## Matching a required effective hole mass within crystals that contain tellurium

Which of 9 crystals that contain tellurium has an effective hole mass of 2.87 mₑ, within 0.05 mₑ? The effective hole mass is calculated with rVV10 in the unnamed plane-wave code, one candidate at a time.

For each candidate, the band gap from earlier calculations is given in the table below.

```
candidate        structure  band gap (eV)
TeH6C8                P2_1           1.89
Ge4Sn4TeSe7             Pm           0.68
Ge3Sn2Pb3Te2Se6         Cm           0.74
WMoTe4                Cmm2           0.81
Ga4Te3S                 Cm           0.41
ScInTe3             Cmc2_1           0.30
W3Te5Se                 Cm           0.80
Ga4TeSe2S               Cm           0.39
TeH4CN2           P2_12_12           1.77
```

For crystals that contain tellurium, a larger effective hole mass has mostly been found together with a larger band gap in earlier results, and candidates are chosen on this basis. The first crystal calculated is W3Te5Se, with an effective hole mass of 1.28 mₑ. As the value lies below the target, TeH6C8 is selected, having a larger band gap of 1.89 eV. It gives 2.85 mₑ. The search is ended here, since this crystal is the one sought. It was found after two runs.